Screening crystals with the Heusler structure for a target minimum optical phonon frequency

Among 8 crystals with the Heusler structure, which one has a minimum optical phonon frequency equal to 99.4 cm⁻¹, to within 2.0 cm⁻¹? We answer this by calculating the minimum optical phonon frequency of candidates in turn, using PBEsol in GPAW. We start from the following table, which gives the known mean atomic mass of each candidate.

| candidate | mean atomic mass (u) |
|---|---|
| Li2CdGe | 50 |
| TiAlNi2 | 48 |
| CuAu2Sn | 144 |
| Li2CdSi | 39 |
| KNa2As | 40 |
| Li2CdSn | 61 |
| BeGaPt2 | 117 |
| Li2CdPb | 83 |

For crystals with the Heusler structure, earlier results indicate that the minimum optical phonon frequency is mostly lower where the mean atomic mass is higher. We let this steer the search. We begin with CuAu2Sn, and its minimum optical phonon frequency is found to be 81.1 cm⁻¹. That is too low, so we turn to a crystal with a lower mean atomic mass: BeGaPt2, whose mean atomic mass is 117 u. It gives 99.5 cm⁻¹. That matches the target of 99.4 cm⁻¹, so this crystal is the one sought.